We search 8 crystals of space group I4_1/a that contain oxygen for an effective hole mass of 1.09 mₑ, within 0.08 mₑ. Each candidate is calculated in turn with PBEsol in Quantum ESPRESSO 7.5. Earlier calculations provide the minimum direct gap for each candidate, as listed in the table.

| candidate | minimum direct gap (eV) |
|---|---|
| TlTcO4 | 2.222 |
| Na2Si2O5 | 4.151 |
| NaReO4 | 3.661 |
| SrMoO4 | 3.709 |
| ZrTiO4 | 3.322 |
| MoPbO4 | 2.691 |
| ZrSiO4 | 4.336 |
| SbAsO4 | 2.392 |

The choice follows a trend seen in earlier results for crystals of space group I4_1/a that contain oxygen. Those with a larger minimum direct gap mostly have a larger effective hole mass.

First comes MoPbO4. Its result is 1.31 mₑ.

This lies above the target. We therefore try SbAsO4, whose minimum direct gap is smaller, at 2.392 eV. Its result is 1.02 mₑ.

This is the crystal that was looked for. The search took two runs.